We searched 13 crystals that contain gallium for a crystal whose minimum direct gap equals 5.383 eV to within 0.100 eV, calculating one candidate at a time with revTPSS in VASP 6.6.1. Before the properties were calculated, each structure had been relaxed at the r2SCAN level. The following table gives the mean atomic mass of each candidate, which was available beforehand.

```
candidate	structure	mean atomic mass (u)
Sc2GaIn2N5	R-3m	45.9
AlGa3Sb4	Amm2	90.4
Ga2O3	C2/m	37.5
GaInCu2O4	P2/m	47.0
YScGa2O6	P-3m1	36.9
GaPO4	I-4	27.4
Ca5Ga2As6	Pbam	60.7
ScGaIn2N4	C2/m	50.0
ScGa2InO6	P-3m1	39.5
Ga5P4N	Imm2	48.7
Al2Ga3InSb6	Cm	92.4
Al2GaIn3N6	P3m1	46.0
Ga3InAs2P2	P3m1	67.0
```

Among crystals that contain gallium, earlier results showed that the minimum direct gap was mostly smaller where the mean atomic mass was higher, and candidates were chosen accordingly.

1. The search began with ScGaIn2N4, which gave 1.161 eV.
2. The value was below the target. A crystal with a lower mean atomic mass, GaPO4 at 27.4 u, was calculated next and yielded 5.428 eV.

This crystal was therefore the one sought, and the search ended.